## Log: density of CdSi2SnO6 (C2/c) as a function of biaxial strain in the (001) plane

Question for this entry: at which biaxial strain in the (001) plane does the density of CdSi2SnO6 (C2/c) come to 4.92 g/cm³ (within 0.02 g/cm³)? I answer it with SevenNet-l3i5 runs in SevenNet 0.13.0. Runs are possible at -2.4, -1.2, 0, +1.2 and +2.4 % and at no other setting.

First setting tried: 0 %. Result: 4.76 g/cm³. Result is too low. From physics, stretching a crystal usually lowers its density. Next I ran -1.2 %, and it gave 4.84 g/cm³. The last two runs, joined by a straight line, point to about -2.4 %. The closest I can take is -2.4 %, which gives 4.92 g/cm³. This is within tolerance, so the search ends after three runs.